### Screening point defects in crystals that contain oxygen by substitution energy

A substitution energy of 4.224 eV, within 0.200 eV, is sought among 12 point defects in crystals that contain oxygen. The substitution energy of each candidate is obtained separately from a PBE+D3(BJ) calculation in the unnamed plane-wave code. The table below lists the change in volume per atom for each candidate, taken from earlier calculations.

| candidate | crystal structure | defect | change in volume (%) |
|---|---|---|---|
| AsPO4 | Pnma | Ge-doped, cell of 48 atoms | 1.6 |
| WMoS2O2 | P-6m2 | Al-doped, −1% biaxial strain in the (0001) plane, cell of 24 atoms | −1.4 |
| NbWO4 | P-6m2 | Bi-doped, +1.5% biaxial strain in the (0001) plane, cell of 24 atoms | 0.2 |
| SnO | P4/nmm | Ga-doped, −0.75% biaxial strain in the (001) plane, cell of 32 atoms | −1.3 |
| Te6Br2O11 | Cmcm | Bi-doped, cell of 38 atoms | 1.2 |
| Bi2SO5 | Aem2 | Sn-doped, cell of 32 atoms | 0.2 |
| CdSn2O3 | C2/m | N-doped, cell of 36 atoms | 1.3 |
| MgSnO2 | Pm | Ga-doped, cell of 24 atoms | −0.9 |
| VWO4 | P-6m2 | P-doped, cell of 24 atoms | 3.3 |
| Sn2PbO3 | P2_1/m | Bi-doped, cell of 24 atoms | −2.0 |
| MgZnH4O4 | C2/m | Sb-doped, cell of 40 atoms | 7.4 |
| ZnSn3O4 | Pmm2 | F-doped, cell of 32 atoms | −3.3 |

Among point defects in crystals that contain oxygen, a larger change in volume per atom has generally gone together with a higher substitution energy in earlier results, which helps to decide which candidate to try.

First to be calculated is F-doped ZnSn3O4, which comes out at −0.197 eV. As the result is too low, the search moves to a larger change in volume per atom and takes Ge-doped AsPO4 (1.6 %), which comes out at 4.405 eV. With this the result falls inside the tolerance, which identifies the crystal that was looked for.